Task: find the strain along [0001] under uniaxial stress at which the transverse strain of TiSiC2 (P6_3mc) reaches 0.49 %, within 0.04 %. Calculations with PBEsol in GPAW answer this. Runs are possible only at -1.6, -0.8, +0.8 and +1.6 %.

The search begins at +0.8 %, with a result of -0.22 %. The value is too low. Since a crystal that is stretched in one direction usually shrinks across it, the next run uses -1.6 %, which gives 0.46 %. This is close enough to 0.49 %. The search is complete.